Selecting from crystals that contain vanadium by Sommerfeld coefficient

The target is a Sommerfeld coefficient of 0.75 mJ/(K²·mol of atoms), within 0.10 mJ/(K²·mol of atoms). The candidates are 10 crystals that contain vanadium. Each is calculated in turn with PBEsol+DMFT in w2dynamics. The crystal structures were relaxed beforehand with r2SCAN. The DMFT results are for the paramagnetic state at 600 K. The quasiparticle mass enhancements below are taken from earlier calculations, one per candidate.

| candidate | structure | mass enhancement |
|---|---|---|
| Ta3VC4 | Pm-3m | 1.2 |
| TiV3W8 | P-4m2 | 1.4 |
| TiVN | P4/nmm | 1.3 |
| TaVB2 | Amm2 | 1.1 |
| V3MoN4 | P-6m2 | 1.2 |
| VSe | WC type | 1.6 |
| VPt | Pmma | 1.5 |
| TiV3S8 | Immm | 1.4 |
| V2SnC | P6_3/mmc | 1.3 |
| VWB4 | Pmma | 1.2 |

For crystals that contain vanadium, quasiparticle mass enhancements and Sommerfeld coefficients mostly rise together in earlier results. So a larger quasiparticle mass enhancement points to a larger Sommerfeld coefficient. The choice follows this rule.

The first candidate is VWB4. Its Sommerfeld coefficient comes out as 1.25 mJ/(K²·mol of atoms).

Too high. The next candidate needs a smaller quasiparticle mass enhancement. We take TaVB2, at 1.1. The result is 0.76 mJ/(K²·mol of atoms).

This crystal fits. The search is complete after two runs.